We search 9 crystals of space group F-43m that contain chlorine for a refractive index of 1.731, with a tolerance of 0.006. Candidates are calculated one by one using PBE in VASP. The following table gives the minimum direct gap of the candidates, taken from earlier calculations.

```
candidate   minimum direct gap (eV)
CsRbTiCl6                     2.238
CsRbHfCl6                     4.223
CsClO4                        5.280
CsRbZrCl6                     3.687
CsKSnCl6                      2.550
CsRbPtCl6                     1.969
CsKAgSbCl6                    2.352
CsRbSnCl6                     2.607
TlClO4                        4.557
```

Earlier results for crystals of space group F-43m that contain chlorine show that those with a larger minimum direct gap mostly have a lower refractive index. This guides the choice of the next candidate.

The search begins with CsRbZrCl6, which gives 1.666. Since the value is below the target, the next choice is CsRbSnCl6, whose minimum direct gap is smaller at 2.607 eV. The result is 1.647. CsRbSnCl6 does not follow the rule of thumb: its result lies further from the target. Other factors besides the minimum direct gap matter, so we continue. We need a higher value and therefore a smaller minimum direct gap. The next candidate, CsRbPtCl6 (1.969 eV), yields 1.727. With this result the target of 1.731 is met, and the search among the crystals is complete.